# Search over biaxial strain in the (0001) plane for a target birefringence in CdCN2 (R-3m)

Calculations with PBEsol in the unnamed plane-wave code were used to determine at which biaxial strain in the (0001) plane the birefringence of CdCN2 (R-3m) comes to 0.7339, within 0.0009. Runs are available at -1, -0.5, 0, +0.5 and +1 % and at no other settings, which means the setting in question can only be one of these.

A first calculation at 0 % yields 0.7386. This is too high, and since one run alone does not show which way to go, a second run is made at +1 %, giving 0.7301. From a straight line through the last two runs, the target should be reached at about +0.55 %. The next run is therefore made at +0.5 %, the nearest setting available, and gives 0.7343. That is close enough to 0.7339 to fall within the tolerance, and no further runs were needed.